Consider TaNO (C2/m). Calculations with PBEsol in VASP are used to find the strain along [001] under uniaxial stress at which its transverse strain equals -0.415 %, to within 0.050 %. In this exercise the calculations can be carried out only at the settings -1.6, -0.8, +0.8 and +1.6 %, so the answer must be chosen from among these values.

Starting at +1.6 %, we find -0.509 %. At this stage the value is too low. It is known that a crystal that is stretched in one direction usually shrinks across it, and so the setting +0.8 % should bring the value closer to the target. The run gives -0.257 %. Both neighbouring settings, +0.8 % and +1.6 %, miss the target of -0.415 %, one from each side, and neither comes within the tolerance. We therefore take the closer, +1.6 %, with -0.509 %. A linear estimate between the two results suggests that the target would be met at about +1.30 %, a setting not among those available.